I want to find the biaxial strain in the (110) plane at which HfPtGe (half-Heusler) has a volume per atom of 19.5 Å³, within 0.1 Å³. For this I use PBEsol in Quantum ESPRESSO 7.5. My calculations are limited to the following settings: -1, 0, +1 and +2 %.

At 0 % I obtain 19.0 Å³. Since the value is too low and stretching a crystal usually gives it more volume, I shift to +1 %. The result there is 19.2 Å³. Drawing a straight line through the last two results, I expect the target near +2.5 %. I take the closest available setting, +2 %, and get 19.5 Å³. The result lies within the tolerance of the target, so I am done after three runs.